# Search for a specified minimum direct gap among crystals of space group P-6m2

The objective is to find, among 9 crystals of space group P-6m2, a crystal whose minimum direct gap is 7.34 eV within 0.20 eV. Each candidate is calculated separately with HSE06@PBE in GPAW 26.7.0. Structural relaxation was carried out in advance with r2SCAN, not with the method used for the values reported here.

The mean atomic mass of each candidate is already known and is listed below.

| candidate | mean atomic mass (u) |
|---|---|
| RbCdHCO3 | 36.98 |
| Y2GaInS6 | 55.47 |
| InAlN2 | 42.45 |
| HfSiO4 | 45.10 |
| SrSn2PbO6 | 62.82 |
| SnSiO4 | 35.13 |
| SiCO4 | 17.35 |
| KCaCO3F | 22.60 |
| NaZnCO3F | 23.91 |

Earlier results for crystals of space group P-6m2 show that those with a higher mean atomic mass mostly have a smaller minimum direct gap. This guides the choice of the next candidate.

The first candidate is NaZnCO3F, whose minimum direct gap comes out as 3.90 eV.

Since the result falls short of the target, the next candidate should have a lower mean atomic mass. This is SiCO4 (17.35 u), which gives 7.44 eV.

The crystal sought has thus been found after two runs.